Finding the pressure that gives Pd (fcc) a chosen elastic constant C44

Which pressure brings the elastic constant C44 of Pd (fcc) to 88 GPa, give or take 1 GPa? Runs with PBEsol in Quantum ESPRESSO 7.5 settle it. The available runs cover 0, 2, 4, 6 and 8 GPa and nothing in between.

The search opens at 0 GPa, where the result is 77 GPa. The search began at one boundary of the settings, where the value proved too low. Moving to the only side left, it tries 4 GPa and finds 85 GPa.

A linear estimate from the last two results points to about 5.5 GPa. We run the nearest available setting, 6 GPa, and get 88 GPa. With the target reached within the tolerance, no further runs are needed. In total the search took three runs.